A crystal with the wanted minimum direct gap among crystals of three elements

Here is the search for a minimum direct gap of 1.8 eV, within 0.1 eV, among 13 crystals of three elements. Each candidate was calculated in turn with PBEsol in GPAW 26.7.0. All structures had been relaxed beforehand with PBE.

For guidance I had the mean atomic mass of all candidates already, as in this table.

```
candidate         structure  mean atomic mass (u)
LiAsO2                 R-3m                    28
RbBiO2                 R-3m                    82
CaBi2O4                Imma                    75
GeSnO4               I4_1/a                    43
KBiO2                  R-3m                    70
B6PN5                    Cm                    14
ScGaO3             P6_3/mmc                    33
MgZn3S4                P3m1                    44
Zn2SeS                P-4m2                    60
Si3GeO8                Cmmm                    24
Zr2TiO6                Immm                    36
CaTiO3     cubic perovskite                    27
ZrSn3S8                R-3m                    59
```

For crystals of three elements, previous results suggest that the mean atomic mass and the minimum direct gap mostly move in opposite directions. Candidates with a higher mean atomic mass should therefore have a smaller minimum direct gap, and I chose on that basis.

B6PN5 came first and gave 2.0 eV. Too high, so I picked Si3GeO8, whose mean atomic mass of 24 u is higher. Its result was 3.5 eV. The result for Si3GeO8 moved away from the target, against the rule of thumb, so the mean atomic mass is clearly not all that counts. To bring the value down, I chose CaBi2O4, with a higher mean atomic mass of 75 u, and it gave 1.7 eV. This one fits, and the search ended after three runs.